# Finding a crystal with a set effective hole mass among crystals that contain germanium

Of 10 crystals that contain germanium, we looked for one with an effective hole mass of 2.0 mₑ to within 0.1 mₑ, calculating the effective hole mass with PW91 in VASP for one candidate at a time. The geometries used here came from an earlier relaxation with PBEsol. Earlier calculations had given the band gap for every candidate, as listed below.

| candidate | structure | band gap (eV) |
|---|---|---|
| ZrSi3Ge2N8 | Pm | 2.495 |
| Si3Ge7 | Imm2 | 0.474 |
| ScAgGe2O6 | R-3 | 1.891 |
| Si9Ge2PbC12 | P3m1 | 1.646 |
| Si3GeC2 | C222_1 | 0.325 |
| MgZnGe2O6 | R3 | 3.055 |
| Si9GePb2C12 | P3m1 | 1.853 |
| Mg4Si3GeSe12 | R3 | 0.310 |
| Ti2Pt2SiGe | R3m | 0.892 |
| AlAgGe2O6 | R-3 | 1.970 |

The choice was guided by earlier results for crystals that contain germanium: a larger band gap mostly went with a larger effective hole mass.

First, AlAgGe2O6 was calculated and gave 3.0 mₑ. The value exceeded the target, so we moved to a smaller band gap and took Ti2Pt2SiGe (0.892 eV), which gave 0.7 mₑ. A linear estimate from the last two results gave a band gap of about 1.501 eV. The closest remaining candidate was Si9Ge2PbC12 (1.646 eV), which gave 0.8 mₑ. This was too low, so the next candidate had a larger band gap: ScAgGe2O6, at 1.891 eV. It gave 2.0 mₑ. This was the crystal the search had been looking for, found after four runs.